We want the biaxial strain in the (001) plane at which the in-plane stress of ZrTiO4 (Cmmm) comes to 3.19 GPa, give or take 0.40 GPa, and we are finding it with PBEsol in GPAW 26.7.0. The available settings are -1, -0.5, +0.5 and +1 %, and nothing in between can be run.

Starting from -0.5 %, we get -1.81 GPa. So far the result is too low. Since more stretching needs more tensile stress, we moved to +1 % next, and that gave 3.46 GPa. That result falls inside the tolerance, which completes the search. If we interpolate between the runs, a value of exactly 3.19 GPa corresponds to about +0.923 %.